At what thickness of a film with (110) faces is the electron affinity of InAgSe2 (I-42d) equal to 4.424 eV, within 0.020 eV? PBEsol calculations in SIESTA give the answer. All geometries come from an earlier relaxation with r2SCAN. The search is limited to 6.6, 8.8, 10.9 and 13.1 Å, as runs at other settings are not possible.

First run: 10.9 Å, result 4.526 eV.

That is too high, and one run does not show which way to go. A second run at 13.1 Å gives 4.628 eV.

Moving the other way, to 8.8 Å, gives 4.411 eV, after the last step led away from the target.

The result lies within the tolerance, so no further run is needed.